Runs with SevenNet-0+D3(BJ) in SevenNet 0.13.0 were carried out on ZrHfO4 (P-4m2) to find the biaxial strain in the (001) plane that gives a volume per atom of 11.118 Å³, within 0.030 Å³. Only the settings -1.6, -0.8, 0, +0.8 and +1.6 % are available for the runs.

A first run was made at 0 %, giving 11.232 Å³. The result so far is too high. Given that stretching a crystal usually gives it more volume, the appropriate next setting is −0.8 %, and the value obtained with it is 11.099 Å³. With 11.099 Å³ at −0.8 %, the target is reached within the tolerance after two runs. Interpolation between the runs places the exact value of 11.118 Å³ at about −0.686 %.